### Looking for the right electron affinity among films that contain sulfur

Here the goal is an electron affinity of 4.154 eV, to within 0.080 eV, and the candidates are 15 films that contain sulfur. Using PBEsol in PySCF, we calculate them one at a time. From previous calculations, the candidates have these values of band gap:

| candidate | crystal structure | film | band gap (eV) |
|---|---|---|---|
| Sb4Te3S3(010) | Cm | 8.2 Å | 0.847 |
| RbAuS(100) | – | 10 Å, Au at the surface | 1.834 |
| Li2S(111) | antifluorite | 6.6 Å | 3.658 |
| Cd2SeS(11-20) | P3m1 | 4.2 Å | 2.336 |
| Ge2TeS(11-20) | R3m | 4.0 Å | 0.912 |
| CdHgSeS(11-20) | R3m | 6.4 Å | 1.202 |
| Al2CS(11-20) | R3m | 6.9 Å | 1.049 |
| GeSnTeS(11-20) | R3m | 4.2 Å | 0.984 |
| SnPbTeS(11-20) | R3m | 6.5 Å | 0.320 |
| ZnS(110) | zinc blende | 9.5 Å | 2.398 |
| Ge2SnSe2S(11-20) | P3m1 | 5.9 Å | 0.450 |
| PtS(101) | – | 9 Å, S at the surface | 0.195 |
| CdPbS2(100) | Pmn2_1 | 3.9 Å | 1.364 |
| Cd2HgSeS2(11-20) | P3m1 | 8.4 Å | 1.252 |
| InS(001) | Pnnm | 7.9 Å | 1.210 |

Previous results give us a rule of thumb for films that contain sulfur. When their band gap is larger, their electron affinity is mostly smaller, and this guides the choice.

GeSnTeS(11-20) goes first, and its electron affinity comes out at 3.795 eV. Since the value falls short, we look for a smaller band gap and choose Sb4Te3S3(010), with 0.847 eV. Its result is 4.078 eV. So this is the crystal we set out to find, and it took two runs to get there.